**Al2In5N7 (C2): adjusting biaxial strain in the (001) plane to reach a wanted minimum direct gap**

For Al2In5N7 (C2), we look for the biaxial strain in the (001) plane that brings the minimum direct gap to 0.485 eV, allowing a tolerance of 0.008 eV. Each run is a calculation with PBEsol in VASP. The calculations are limited to a fixed set of settings, namely -1.6, -0.8, 0, +0.8 and +1.6 %, and no values in between are available.

The first run, at -0.8 %, gives 0.567 eV.

The result lies above the target, and one run alone does not tell us the direction. At -1.6 % we get 0.572 eV.

Since the change went the wrong way, the next run goes to the other side, at 0 %, and yields 0.543 eV.

Since the change went the right way but not far enough, the next run is at +0.8 %. It gives 0.480 eV.

With this the target of 0.485 eV is reached within the tolerance, and the search ends after four runs.

Between the runs, by interpolation, precisely 0.485 eV corresponds to about +0.737 %.